**Setting the volume per atom of NaLaTi2O6 (I-42m) by means of strain along [001] under uniaxial stress**

At which strain along [001] under uniaxial stress does the volume per atom of NaLaTi2O6 (I-42m) come to 11.289 Å³, within 0.005 Å³? The search answers this with PBEsol calculations in VASP 6.6.1. Calculations are available only at -2.25, -1.5, -0.75 and 0 %.

The search starts at -1.5 %. The result is 11.322 Å³. A result that is too high calls for a change of setting. The change is chosen because stretching a crystal usually gives it more volume. -2.25 % is taken next. It yields 11.288 Å³. The result matches the target of 11.289 Å³ within the tolerance. No further run is needed.